The task is to find the biaxial strain in the (001) plane at which WMoS4 (Pm) has a volume per atom of 17.380 Å³, to within 0.040 Å³, using calculations with PBE+D3(BJ) in VASP. Keep in mind that runs are available only at -2.4, -1.2, 0, +1.2 and +2.4 %, so the answer has to be one of these values.

At 0 %, where we start, the calculation gives 17.619 Å³. Since the value is too high and stretching a crystal usually gives it more volume, there is no need to test settings on the other side. The next run, at −1.2 %, produces 17.403 Å³. Since the value now falls within the tolerance, no further runs are needed, and the search finishes after two runs.